The aim was to find, among 15 crystals that contain indium, one whose band gap is 2.80 eV to within 0.06 eV. I used WC in ABINIT 10.8.3 and calculated one candidate at a time. I had relaxed the crystal structures with r2SCAN before these calculations. The known mean atomic mass of the candidates is as follows.

```
candidate          mean atomic mass (u)
AlInCdTe4 (I-4)                     109
InN (wurtzite)                       64
Sc2AlIn3N6 (P2/m)                    45
InCuTe2 (P-4m2)                     108
GaInO3 (R3m)                         47
AlInS3 (R3c)                         48
Al2GaInS6 (R3)                       43
Al2InP3 (P3m1)                       44
YInAu2 (Heusler)                    149
InCuSe2 (P-4m2)                      84
VIn2PO8 (Amm2)                       37
ScInN2 (Pmn2_1)                      47
CuInS2 (P-4m2)                       61
InCuSeS (Pmm2)                       72
YSc2InN4 (I-4m2)                     44
```

I relied on a trend seen in earlier results for crystals that contain indium: where the mean atomic mass is higher, the band gap mostly falls.

A first run for Al2GaInS6 gives 1.51 eV.

Since the result is too low, the next candidate has a lower mean atomic mass. I chose VIn2PO8 (37 u), which gives 2.80 eV.

This is the crystal sought, with a value that matches 2.80 eV within the tolerance.